## Finding the pressure that gives HfTaNb2C4 (Cmmm) a target volume per atom

This search looks for the pressure at which HfTaNb2C4 (Cmmm) reaches a volume per atom of 11.48 Å³, within 0.01 Å³. I ran the calculations with MACE-MPA-0 in MACE. My runs are restricted to a fixed set of settings, namely 0, 1.5, 3 and 4.5 GPa.

I started at 0 GPa and obtained 11.59 Å³. The value so far is too high. Since pressure lowers the volume per atom, I moved to 3 GPa, which gave 11.48 Å³. The result lies within the tolerance of the target, so no further runs are needed.